Problem: at which strain along [110] under uniaxial stress does the uniaxial stress of Mo (bcc) reach −3.066 GPa, within 0.300 GPa? Calculations with PBEsol in the unnamed plane-wave code answer this. Admissible settings: -1, -0.5, +0.5 and +1 %. No intermediate values can be computed.

First run: +1 %, result 3.265 GPa.

With the value too high, the next setting is chosen on the side indicated by physics: more stretching needs more tensile stress. This gives −0.5 %, with the result −1.652 GPa.

From the last two runs, a straight line puts the target near −0.93 %. Taking the closest setting, −1 %, gives −3.264 GPa.

The deviation from the target −3.066 GPa is within the tolerance. The search ends here.